For 10 crystals of three elements, the band gap is computed candidate by candidate with HSE06@PBE in GPAW until one reaches 2.81 eV within 0.10 eV. Structural relaxation was performed with PBEsol before the property calculations. Known values of mean atomic mass for all candidates are as follows.

<table>
<tr><th>candidate</th><th>structure</th><th>mean atomic mass (u)</th></tr>
<tr><td>K3AuGe4</td><td>Pmmn</td><td>76</td></tr>
<tr><td>Li2GeO3</td><td>Cmc2_1</td><td>22</td></tr>
<tr><td>MgHfO3</td><td>I4/mcm</td><td>50</td></tr>
<tr><td>CaBe2N2</td><td>P-3m1</td><td>17</td></tr>
<tr><td>GeSb2O5</td><td>Cmc2_1</td><td>50</td></tr>
<tr><td>KBr2Cl</td><td>P4/mmm</td><td>59</td></tr>
<tr><td>Zn3CdTe4</td><td>Pm</td><td>102</td></tr>
<tr><td>InAlN2</td><td>R-3m</td><td>42</td></tr>
<tr><td>KNbO3</td><td>Pm</td><td>36</td></tr>
<tr><td>SiP2O7</td><td>P6_3/m</td><td>20</td></tr>
</table>

Earlier results for crystals of three elements show that a higher mean atomic mass mostly accompanies a smaller band gap. This trend guides the choice of candidates.

The first calculation, for KNbO3, yields 3.80 eV. This is above the target, so the next candidate has a higher mean atomic mass: MgHfO3, with a mean atomic mass of 50 u. It gives 3.70 eV. The next candidate, KBr2Cl, has a higher mean atomic mass of 59 u, chosen because the last result was too high. Its result is 2.76 eV. With this result, the crystal matching the target of 2.81 eV is found.